We want to find the strain along [100] under uniaxial stress at which SiO2 (rutile) has an isotopically pure lattice thermal conductivity at 300 K of 89.93 W/(m K), with a tolerance of 0.50 W/(m K). To do this, we run PBEsol calculations in VASP at several settings. Keep in mind that the search is limited to the settings -3, -2, -1 and 0 %, because runs can only be carried out at these.

A first run at 0 % returns 85.67 W/(m K). We started at the edge of the range of settings. That result was too low, which left only the settings on one side as candidates. Of these, -2 % came next, with a result of 93.46 W/(m K). Assuming the result changes linearly through the last two runs, the target lies at about -1.1 %. Using the nearest possible setting, -1 %, we obtain 90.00 W/(m K). That is what we were looking for. The run at -1 % gives 90.00 W/(m K), and the search is finished after three runs.